### Search over share of Si replaced by C for a given lattice parameter a of Si3Ge5 (P-43m)

Aim: find the share of Si replaced by C at which the lattice parameter a of Si3Ge5 (P-43m) reaches 5.36 Å, within 0.04 Å. Calculations with PBEsol in VASP answer this. The choice of setting is limited to 0, 33.3, 66.7 and 100 %.

First run at 66.7 %. Result: 5.10 Å. Too low. With one run, the way to go is unclear. The second run, at 0 %, gives 5.57 Å. A linear estimate from the last two runs gives about 30 %. The run is made at 33.3 %, the nearest setting. Result: 5.34 Å. The setting 33.3 % gives 5.34 Å, which meets the target. The search used three runs.

All runs described above are given below, in order.

| share replaced (%) | a (Å) |
|---|---|
| 66.7 | 5.10 |
| 0 | 5.57 |
| 33.3 | 5.34 |